Searching crystals that contain aluminium for a target minimum direct gap

Calculations with GPAW at the r2SCAN level are applied to 9 crystals that contain aluminium, one at a time, to find a crystal whose minimum direct gap is 2.133 eV within 0.040 eV. The table below gives the mean atomic mass of each candidate, which is known beforehand.

```json
[
  {"candidate": "NbAlPb2O6", "structure": "P4/mmm", "mean atomic mass (u)": 63.0},
  {"candidate": "Sc2AlIn3N6", "structure": "Amm2", "mean atomic mass (u)": 45.4},
  {"candidate": "YAlO3", "structure": "P6_3/mmc", "mean atomic mass (u)": 32.8},
  {"candidate": "ScAl2InN4", "structure": "P3m1", "mean atomic mass (u)": 33.7},
  {"candidate": "AlGaInAs3", "structure": "Cm", "mean atomic mass (u)": 72.7},
  {"candidate": "GaAlSb2", "structure": "R3m", "mean atomic mass (u)": 85.1},
  {"candidate": "Al6As5P", "structure": "Pm", "mean atomic mass (u)": 47.3},
  {"candidate": "AlIn2AsP2", "structure": "Cm", "mean atomic mass (u)": 65.6},
  {"candidate": "YScAl4N6", "structure": "Cm", "mean atomic mass (u)": 27.2}
]
```

Earlier results for crystals that contain aluminium point to a common trend: where the mean atomic mass is higher, the minimum direct gap is mostly smaller. This relation guided the choice of candidates. The search starts with AlGaInAs3, for which the calculation gives 1.054 eV. Too low a result leads next to Al6As5P, whose mean atomic mass of 47.3 u is lower, and the calculation gives 1.791 eV. On a linear estimate from the two latest results, the target corresponds to a mean atomic mass of roughly 35.5 u, so ScAl2InN4 (33.7 u), the closest of those left, is calculated next and yields 2.126 eV. The crystal thus satisfies the requirement, and the search concluded after three runs.